**Searching crystals of two elements for a given effective hole mass**

The aim is a crystal with an effective hole mass of 2.301 mₑ, within 0.040 mₑ, chosen from 9 crystals of two elements. Candidates are calculated one by one with WC in Elk 10.4.9. Before these calculations, the structures had been relaxed with another method, namely r2SCAN.

For each candidate the band gap is already available from earlier calculations. I list them here.

| candidate | structure | band gap (eV) |
|---|---|---|
| NaCl | rock salt | 5.06 |
| InP | zinc blende | 0.45 |
| BAs | zinc blende | 1.10 |
| NaF | rock salt | 6.43 |
| ZrO2 | fluorite | 3.30 |
| BP | zinc blende | 1.15 |
| BSb | zinc blende | 0.68 |
| NaI | rock salt | 3.55 |
| HfO2 | fluorite | 3.70 |

Earlier results tell me that, for crystals of two elements, the effective hole mass mostly follows the band gap. This guides which candidate I try next.

My first choice is HfO2, with a result of 0.713 mₑ.

The result is too low. The next candidate should have a larger band gap, so I take NaF, with 6.43 eV, and obtain 2.322 mₑ.

The result lies within the tolerance of the target, which makes this the crystal I wanted.